Identification of a crystal with a specified net spin moment per atom among crystals of space group P6_3/mmc

For 8 crystals of space group P6_3/mmc, the task is to find one whose net spin moment per atom equals 0.32 μB within 0.06 μB, by calculating the net spin moment per atom of single candidates in CP2K with PBE. The table below lists the mean nearest-neighbour distance of the candidates, as determined in earlier calculations.

```
candidate  mean nearest-neighbour distance (Å)
Fe3Ge                                    2.518
Ni3Pd                                    2.531
LaCrGe3                                  2.654
Fe2Si                                    2.364
CsMnI3                                   3.185
CsCoCl3                                  2.700
CsCuCl3                                  2.711
Fe3Sn                                    2.551
```

In earlier results for crystals of space group P6_3/mmc, the mean nearest-neighbour distance and the net spin moment per atom mostly move in opposite directions: a larger mean nearest-neighbour distance goes with a smaller net spin moment per atom. This trend is used in selecting the next candidate.

Starting with Fe3Sn, a value of 1.84 μB was obtained. To bring the value down, the search moved to a larger mean nearest-neighbour distance: CsMnI3, with 3.185 Å, gave 0.00 μB. As the last result is too low, CsCuCl3, with a smaller mean nearest-neighbour distance (2.711 Å), was calculated next and gave 0.20 μB. Being below the target, the result points to a smaller mean nearest-neighbour distance. For LaCrGe3 (mean nearest-neighbour distance 2.654 Å), the calculation gave 0.31 μB. This crystal reproduces 0.32 μB within the tolerance and is therefore the one that was looked for.